### Search over pressure for a set volume per atom in BaSe (rock salt)

At what pressure does the volume per atom of BaSe (rock salt) reach 35.90 Å³, within 0.07 Å³? Calculations with PET-OMat-S in UPET answer this. Only 0, 0.5, 1 and 1.5 GPa can be used as settings.

The first run, at 1 GPa, gives 36.39 Å³.

A value that is too high calls for a change of setting. It is known that pressure lowers the volume per atom. This points to 1.5 GPa. With 1.5 GPa, the value is 35.95 Å³.

This is within the tolerance of the target. The search ends.